# Finding the biaxial strain in the (010) plane at which TaNbP2 (Imm2) reaches a target mean nearest-neighbour distance

For TaNbP2 (Imm2), I determine with PET-MAD-S 1.6 calculations in UPET 0.3.1 the biaxial strain in the (010) plane at which the mean nearest-neighbour distance comes to 2.514 Å within 0.002 Å. Only the settings -3, -2, -1 and 0 % could be computed, so the answer has to be chosen from among them.

I begin at 0 %, where I find 2.535 Å.

At this point my result was too high. It is known that stretching a crystal usually moves its atoms apart, so the next setting I chose was −2 %, and it yielded 2.513 Å. This is close enough to 2.514 Å to meet the tolerance, and I stopped there.